I looked for a crystal among 13 crystals that contain yttrium whose shear modulus is 60.35 GPa, allowing 4.00 GPa either way, using PET-OMat-S in UPET 0.3.1 on one candidate at a time.

From earlier calculations I already have the formation energy for every candidate, listed below.

| candidate | structure | formation energy (eV/atom) |
|---|---|---|
| CeY | R-3m | 0.089 |
| Y3Ti3Al2C2 | P4mm | −0.366 |
| YZr2Al3Ni3 | Cm | −0.632 |
| Li4YNbN4 | P2/m | −0.969 |
| YScAl2N4 | R3m | −1.389 |
| LiYTa | P6_3/mmc | 0.453 |
| YSc2GaN4 | I4/mmm | −1.338 |
| YPtSn | half-Heusler | −1.023 |
| YV3Mn3Ge6 | P6mm | −0.396 |
| Y2Pt2BiSb | R3m | −1.113 |
| YSc8AlN10 | Cmmm | −1.800 |
| YScGaN3 | Cm | −1.182 |
| Y2Fe3Ru3Si4 | P2/m | −0.609 |

I rely on a trend seen in earlier results for crystals that contain yttrium: those with a higher formation energy mostly have a lower shear modulus. Starting with LiYTa, I obtain a shear modulus of 19.81 GPa. The value falls short, so the next candidate is YV3Mn3Ge6, with the lower formation energy of −0.396 eV/atom. I get 97.75 GPa. Drawing a straight line through the two most recent results, the target corresponds to a formation energy of roughly 0.011 eV/atom. Of the candidates left, CeY (0.089 eV/atom) is nearest, and its result is 22.42 GPa. The last two results define a straight line that reaches the target at a formation energy of about −0.155 eV/atom. Of the candidates not yet calculated, Y3Ti3Al2C2 (−0.366 eV/atom) is closest, and its result is 61.07 GPa. So this is the one, found after four runs.